We want the lattice parameter a of BaTiO3 (cubic perovskite) to come to 4.130 Å, give or take 0.005 Å, and we look for the share of Ti replaced by Nb that does this. Each run is a PBE calculation in VASP 6.6.1. The available settings are 0, 33.3, 66.7 and 100 %, and no others can be used for a run.

At 0 %, the starting point, the result is 4.033 Å. With the first run at one end of the range giving too low a value, the search can only continue toward the other end. The next step is 33.3 %, which yields 4.068 Å. A straight line through the last two runs reaches the target at about 92 %. The nearest setting available is 100 %, and it gives 4.129 Å. Since this lies within the tolerance, we stop here.